For Fe2CoNi (P4/mmm), the strain along [100] under uniaxial stress is varied until the Fermi velocity equals 2.96 ×10⁵ m/s within 0.01 ×10⁵ m/s. Each run is a PBEsol calculation in VASP. The accessible settings are limited to -2.25, -1.5, -0.75 and 0 %.

At 0 %, the first result is 3.15 ×10⁵ m/s.

The first run used an end setting of the range and the result was too high. Only settings on one side remain. The next run uses -1.5 %, which gives 3.02 ×10⁵ m/s.

The last two runs, joined by a straight line, give an estimate of about -2.19 %. The next run is at -2.25 %, the nearest setting available, and gives 2.96 ×10⁵ m/s.

This is within tolerance of the target, and the search ends.